## Search over pressure for a target lattice parameter c in MoP (WC type)

Goal: a lattice parameter c of 3.1970 Å (within 0.0006 Å) for MoP (WC type), reached by changing the pressure. Calculations were done with PBE in CP2K 2026.2. The possible settings were 0, 1.5, 3 and 4.5 GPa, and runs were restricted to these.

At 4.5 GPa, the first calculation gave 3.1888 Å. Because pressure usually shortens the lattice parameters and the last result was too low, the next setting followed directly: 3 GPa. Its run gave 3.1929 Å. From a linear estimate through the last two runs, the target lay at about 1.5 GPa. We ran the nearest available setting, 1.5 GPa, and got 3.1971 Å. With 3.1971 Å at 1.5 GPa, the 3.1970 Å target was reached in three runs.